## Finding the biaxial strain in the (11-20) plane that gives Ga6SbAs5 (P3m1) a target mean nearest-neighbour distance

This search looks for the biaxial strain in the (11-20) plane at which Ga6SbAs5 (P3m1) reaches a mean nearest-neighbour distance of 2.511 Å, within 0.002 Å. I ran the calculations with GFN1-xTB in tblite. The available settings are limited to 0, +1.5, +3 and +4.5 %, and I have no runs at any other value.

At +1.5 %, the first result was 2.526 Å. The last value was too high. Because stretching a crystal usually moves its atoms apart, I chose 0 % for the next run, and it gave 2.512 Å. The result lies within the tolerance of the target, so no further runs are needed.